At which biaxial strain in the (001) plane does the density of Sc6AlHgC2 (P4/mmm) come to 4.725 g/cm³, within 0.008 g/cm³? Calculations with PET-OMat-S in UPET answer this. At present, the runs are limited to -2.25, -1.5, -0.75 and 0 %.

First, at 0 %: 4.673 g/cm³.

The value so far is too low. Since stretching a crystal usually lowers its density, the next run uses -0.75 %, which gives 4.725 g/cm³. That result is close enough to 4.725 g/cm³, and the search stops after two runs.